**A screen of crystals that contain vanadium by formation energy**

The question here is which of 10 crystals that contain vanadium reaches a formation energy of -2.65 eV/atom, give or take 0.05 eV/atom. We calculated the formation energy one candidate at a time, using r2SCAN in the unnamed plane-wave code. We start from the volumes per atom of the candidates, which were calculated before:

```json
[
  {"candidate": "ZrVSiN (R3m)", "volume per atom (Å³)": 13.5},
  {"candidate": "VO2 (rutile)", "volume per atom (Å³)": 9.7},
  {"candidate": "VAu4 (C2/m)", "volume per atom (Å³)": 17.0},
  {"candidate": "VWGe4 (P4/mmm)", "volume per atom (Å³)": 14.8},
  {"candidate": "ZrHfV4 (Cm)", "volume per atom (Å³)": 16.4},
  {"candidate": "Ta5V3N8 (Amm2)", "volume per atom (Å³)": 9.9},
  {"candidate": "TiTaV2Ge2 (P4mm)", "volume per atom (Å³)": 15.0},
  {"candidate": "NbV5Ni2 (P-4m2)", "volume per atom (Å³)": 13.1},
  {"candidate": "NbVB (P3m1)", "volume per atom (Å³)": 13.1},
  {"candidate": "Nb2VN3 (P-6m2)", "volume per atom (Å³)": 10.1}
]
```

To pick candidates, we used a trend from earlier results for crystals that contain vanadium. There, a larger volume per atom mostly comes with a higher formation energy. The first candidate is VAu4, and its formation energy comes out as -0.09 eV/atom. The value is above the target, so we picked VO2, which has a smaller volume per atom (9.7 Å³). Its result is -2.62 eV/atom. This matches -2.65 eV/atom within the tolerance, so the search is over.